Y2ZnPt (P4/mmm): which biaxial strain in the (001) plane gives a mean nearest-neighbour distance of 3.0650 Å, to within 0.0009 Å? Calculations with BLYP in SIESTA 5.4.2 should answer this. We are restricted to -0.5, 0, +0.5 and +1 %. Any other setting cannot be run.

At +1 % the result is 3.0825 Å. +0.5 % next, because the value is too high and stretching a crystal usually moves its atoms apart. Result: 3.0763 Å. The last two runs, joined by a straight line, meet the target at roughly −0.41 %. Using −0.5 %, the nearest available, gives 3.0649 Å. This is close enough to 3.0650 Å, so the search ends here, after three runs.